The Drude plasma energy of Nb (bcc) depends on the biaxial strain in the (001) plane. The aim is a value of 9.45 eV, within 0.01 eV. The runs use PBE in FLEUR. Before these calculations, all structures were relaxed with PBEsol. Calculations are available only at -1.5, -0.75, 0, +0.75 and +1.5 %.

The starting point is 0 %. There the value is 9.36 eV. This is below the target. A second point is needed to see the trend. At −1.5 % the value is 9.48 eV. The runs at −1.5 % and 0 % lie on either side of the target. A run at −0.75 % follows. Its result is 9.43 eV. The search ends without a match. The results for the adjacent settings −1.5 % and −0.75 % bracket the target of 9.45 eV. Both miss the tolerance. The nearer result is 9.43 eV, from −0.75 %. A straight line between them crosses the target at about −1.05 %.

The following table repeats the runs from the text. Their order matches the order in which they were made.

```
strain (%)  Drude plasma energy (eV)
0                               9.36
−1.5                            9.48
−0.75                           9.43
```